Using VASP 6.6.1 with PBE, we vary the biaxial strain in the (001) plane for ScAl2InN4 (I-4) until its band gap comes to 2.449 eV, within 0.002 eV. Calculations can be done at -1, 0, +1 and +2 % only, which sets the resolution of the answer.

The search begins at 0 %, which gives 2.445 eV. This is too low, and one run does not show which way to go. A second run at +1 % gives 2.387 eV. Reversing direction, the run at -1 % returns 2.449 eV. That meets the target of 2.449 eV within the tolerance. The search ends after three runs.

All runs so far are collected below in the order they were carried out.

\begin{tabular}{lr}
\hline
strain (\%) & band gap (eV) \\
\hline
0 & 2.445 \\
1 & 2.387 \\
-1 & 2.449 \\
\hline
\end{tabular}